Which of the crystals of three elements comes closest to the wanted volume per atom

This page tracks a search through 16 crystals of three elements for a volume per atom of 11.782 Å³ within 0.600 Å³, with each candidate calculated separately in MACE 0.3.16 at the MACE-MPA-0 level. The following table lists the mean atomic mass of all candidates, which is already available.

| candidate | structure | mean atomic mass (u) |
|---|---|---|
| CdSnP2 | R3m | 73.27 |
| Nb3InN4 | Pm-3m | 56.20 |
| Nb7MoN8 | Pmm2 | 53.65 |
| RhRuO4 | P2_1/c | 44.66 |
| Co6NiAg | P-6m2 | 65.02 |
| CsLuS2 | R-3m | 93.00 |
| Al2Cu3Ru3 | R-3m | 68.48 |
| NbCo2Cu | P3m1 | 68.58 |
| Hf3N2O3 | Cmcm | 76.44 |
| Fe6CoPd5 | P4/mmm | 77.18 |
| ZrVC2 | R-3m | 41.55 |
| AlCuPt | Imma | 95.20 |
| Nb2AlC | P6_3/mmc | 56.20 |
| Nd2CoO4 | I4/mmm | 58.77 |
| CoPtSi2 | P2_1 | 77.55 |
| YInS2 | R3m | 66.96 |

For crystals of three elements, earlier results suggest that the mean atomic mass and the volume per atom mostly rise together, so those with a higher mean atomic mass tend to have a larger volume per atom. This guides the choice. Starting with Al2Cu3Ru3, the volume per atom is 13.559 Å³. The target lies below this value. The next crystal should have a lower mean atomic mass, and Co6NiAg, at 65.02 u, is chosen. Its result is 11.813 Å³. This crystal meets the tolerance, and the search closes after two runs.